# Crystals that contain caesium: selection of a crystal with a given bulk modulus

For 15 crystals that contain caesium, the task is to find one whose bulk modulus equals 12 GPa within 2 GPa, by calculating the bulk modulus of single candidates in MACE 0.3.16 with MACE-MPA-0.

For each candidate, the volume per atom has been obtained in earlier calculations. These values are listed here.

| candidate | structure | volume per atom (Å³) |
|---|---|---|
| Cs2HfCl6 | Fm-3m | 34.9 |
| CsNb2BiO7 | P4/mmm | 16.3 |
| Cs2AuAsI6 | P4/mmm | 42.8 |
| Cs3CuO | P6_3/mmc | 39.5 |
| CsSnI2Cl | P4/mmm | 44.6 |
| CsNa2Sb | Heusler | 33.0 |
| CsSbH2O4 | P2_1 | 18.7 |
| Cs4VBiCl12 | R-3m | 36.1 |
| Cs2PtH6 | Fm-3m | 20.1 |
| CsKNa2Au4 | Pmmm | 29.1 |
| CsTiSeO | Pmm2 | 28.4 |
| Cs4Si2As3P | Cm | 35.0 |
| CsKFe4As4 | Cmmm | 21.0 |
| CsTlIBr2 | P4/mmm | 44.2 |
| Cs4TiSnI12 | R-3m | 47.5 |

Earlier results for crystals that contain caesium show that those with a larger volume per atom mostly have a lower bulk modulus. This is used to guide the choice of candidates.

1. The search begins with CsNa2Sb, giving 16 GPa.
2. Since the value was above the target, Cs4Si2As3P was tried next, with a larger volume per atom of 35.0 Å³. The result was 23 GPa.
3. Against the expected trend, Cs4Si2As3P moved the value further from the target. Factors other than the volume per atom therefore play a part, and the search goes on. As the last result is too high, Cs3CuO, with a larger volume per atom (39.5 Å³), was calculated next and gave 11 GPa.

The value falls within the tolerance, so the search was stopped at this crystal.